### Finding the thickness of a film with (11-20) faces at which BN (wurtzite) reaches a chosen minimum direct gap

In this exercise we ask at which thickness of a film with (11-20) faces the minimum direct gap of BN (wurtzite) reaches 4.25 eV, within 0.02 eV. We answer the question with PBE calculations in Quantum ESPRESSO 7.5. The calculations in this exercise can only be run at the following settings: 5.1, 7.7, 10.2 and 12.8 Å.

Our first run is at 5.1 Å, and it comes out at 3.93 eV. Run one took an extreme setting and fell short. Settings on one side are all that is left. Trying 10.2 Å gives 4.30 eV. With the target enclosed by the runs at 5.1 Å and 10.2 Å, a setting between the two, 7.7 Å, is the natural next step. It yields 4.24 eV. This meets the target of 4.25 eV within the tolerance, and the search is complete.